**Looking among point defects in crystals that contain oxygen for a given defect formation energy**

To find a crystal with a defect formation energy of 9.084 eV, within 0.800 eV, among 14 point defects in crystals that contain oxygen, we calculate the defect formation energy of the candidates one by one, with PET-OMat-S in UPET. The table below gives the outward shift of the neighbours of the candidates, as found in earlier calculations.

| candidate | crystal structure | defect | mean outward shift of neighbours (Å) |
|---|---|---|---|
| ZrHf2TiO8 | I-4 | Hf vacancy (4-fold site), cell of 23 atoms | 0.3 |
| SrTiO3 | cubic perovskite | Sr-on-Ti antisite, cell of 35 atoms | 0.2 |
| ZrHfO4 | I4_1/a | Zr vacancy, cell of 23 atoms | 0.2 |
| BaSr2Hf3O9 | P4/mmm | Ba-on-Sr antisite, cell of 30 atoms | 0.0 |
| AlInCu2O4 | Pnnm | Cu vacancy, cell of 31 atoms | 0.1 |
| GaCuO2 | P6_3/mmc | Cu-on-Ga antisite, cell of 32 atoms | 0.0 |
| LaScAl2O6 | Imm2 | La vacancy, cell of 39 atoms | 0.1 |
| LiTa2AgO6 | R3 | Ta vacancy (site 2 of 2), cell of 39 atoms | 0.2 |
| ZnGeO3 | R-3 | Zn-on-Ge antisite, cell of 40 atoms | 0.1 |
| Ga3InO6 | R3 | Ga vacancy (site 2 of 3), cell of 39 atoms | 0.2 |
| ScGa3O6 | R3 | Sc-on-Ga antisite (site 3 of 3), cell of 40 atoms | 0.1 |
| Ti2O | CdI2 type | Ti vacancy, cell of 26 atoms | 0.1 |
| HfGeO4 | I4_1/a | Hf-on-Ge antisite, cell of 24 atoms | 0.2 |
| Mg2SiGeO6 | Cm | Mg vacancy (6-fold site), cell of 29 atoms | 0.2 |

Among point defects in crystals that contain oxygen, a larger outward shift of the neighbours has mostly gone with a higher defect formation energy in earlier results. We use this to decide which candidate to try.

The search begins with the Cu vacancy in AlInCu2O4, whose defect formation energy turns out to be 0.847 eV. Since the value is too low, we pick a candidate with a larger outward shift of the neighbours. That is the Sr-on-Ti antisite in SrTiO3, at 0.2 Å, which yields 8.693 eV. The calculation for the Sr-on-Ti antisite in SrTiO3 gives 8.693 eV, close enough to 9.084 eV, and we stop after two runs.